**Worked example: choosing among crystals that contain tungsten by maximum zone-centre phonon frequency without LO shift**

Using PBEsol calculations in the unnamed code, one crystal at a time, we look among 13 crystals that contain tungsten for a maximum zone-centre phonon frequency without LO shift of 655 cm⁻¹, within 20 cm⁻¹.

Earlier calculations give the mean nearest-neighbour distance of each candidate, as listed in the table below.

```
candidate         mean nearest-neighbour distance (Å)
WPbSe4 (I4_1/a)                                  2.44
AlRuWC (P-6m2)                                   2.23
Pt2W (Immm)                                      2.72
WMoN2 (Pmm2)                                     2.16
TiTaWC3 (I4mm)                                   2.13
TaNb2W5 (I4/mmm)                                 2.76
AgIrWMo (Pmm2)                                   2.75
Ti3Al2W3 (R32)                                   2.55
TaW2CN2 (Amm2)                                   2.18
TaWGe4 (P4/mmm)                                  2.71
TaWCN (P-6m2)                                    2.18
W2MoN3 (P-6m2)                                   2.16
Al5RuW2 (P4/mmm)                                 2.68
```

Earlier results for crystals that contain tungsten show that mean nearest-neighbour distance and maximum zone-centre phonon frequency without LO shift mostly move in opposite directions, so that a larger mean nearest-neighbour distance tends to go with a smaller value of maximum zone-centre phonon frequency without LO shift. We use this to guide the choice among the candidates. We start with TaWGe4, for which the calculation gives 255 cm⁻¹. We are below the target and therefore move to a smaller mean nearest-neighbour distance. For TaW2CN2, at 2.18 Å, we find 668 cm⁻¹. With this result the search ends, since the crystal matches the target of 655 cm⁻¹.